Selecting from crystals of three elements by band gap

This section searches 9 crystals of three elements for one with a band gap of 3.420 eV, within 0.100 eV, calculating one candidate at a time with SCAN+rVV10 in VASP. Structural relaxation preceded the calculations and was done with HSE06.

Known values of mean atomic mass for all candidates:

```
candidate	mean atomic mass (u)
MgAs3P (Pc)	56.01
LaLuO3 (Pnma)	72.38
Sr2MgSb2 (Cmc2_1)	88.61
Sr2HfSe4 (I4/mmm)	95.66
YVO4 (I4_1/amd)	33.97
Ba2MgAs2 (Cmc2_1)	89.76
LaLuS3 (Pnma)	82.01
AlBN2 (R3m)	16.45
Ca2HfSe4 (I4/mmm)	82.08
```

Among crystals of three elements, a higher mean atomic mass has mostly gone with a smaller band gap in earlier results, and the search uses this as a guide.

The first candidate is Sr2HfSe4, with a band gap of 0.516 eV. Since the result is too low, the next candidate has a lower mean atomic mass. MgAs3P, with 56.01 u, gives 0.337 eV. Contrary to the rule of thumb, the result for MgAs3P is further from the target. The mean atomic mass alone does not settle the matter, and the search proceeds. With the value below the target, AlBN2 is tried next for its lower mean atomic mass of 16.45 u. The result is 3.699 eV. Since the result is too high, the next candidate has a higher mean atomic mass. YVO4, with 33.97 u, gives 3.384 eV. With this crystal found, the search is complete after four runs.